# Worked example: finding the biaxial strain in its plane at which Bi2Te3 (single layer) reaches a chosen mean nearest-neighbour distance

In this exercise we ask at which biaxial strain in its plane the mean nearest-neighbour distance of Bi2Te3 (single layer) reaches 3.094 Å, within 0.001 Å. We answer it with PBEsol calculations in GPAW. Only the settings -1, 0, +1 and +2 % are open to us, so we work with these.

The first run, at 0 %, gives 3.076 Å. The current value is too low, and stretching a crystal usually moves its atoms apart. Both together point to +2 % as the next setting. Running it gives 3.094 Å. This is within the tolerance, so the search ends here.